Target: a mean nearest-neighbour distance of 2.38 Å ± 0.01 Å for Si5Ge2Sn3 (R3m), by adjusting the pressure. Calculations: LDA, CP2K. The calculations can be run at 0, 1.5, 3 and 6 GPa and at no other settings.

Starting at 0 GPa, the result is 2.43 Å. The value so far is too high. Since pressure usually brings the atoms closer together, the next setting is 3 GPa, which gives 2.41 Å.

The last two runs, joined by a straight line, point to about 7.5 GPa. The closest setting we can use is 6 GPa, giving 2.38 Å. With 2.38 Å at 6 GPa, the target of 2.38 Å is reached after three runs.